**Volume per atom of In7As3P4 (Cm) and the biaxial strain in the (001) plane required for a given value**

This entry determines, by calculations with PET-MAD-S 1.6 in UPET 0.3.1, the biaxial strain in the (001) plane that brings the volume per atom of In7As3P4 (Cm) to 27.66 Å³ within 0.06 Å³. Calculations are available at the following settings only: -1.2, 0, +1.2 and +2.4 %.

The first calculation, at 0 %, yields 26.84 Å³. The search has so far produced a value that is too low. Because stretching a crystal usually gives it more volume, it proceeds to +1.2 %, where the result is 27.25 Å³.

From the last two runs, a linear estimate puts the target at about +2.4 %. At +2.4 %, the nearest setting to this, the result is 27.68 Å³. This falls within the tolerance of the target, so the search ends.

Table of runs, in order of execution:

| strain (%) | volume per atom (Å³) |
|---|---|
| 0 | 26.84 |
| 1.2 | 27.25 |
| 2.4 | 27.68 |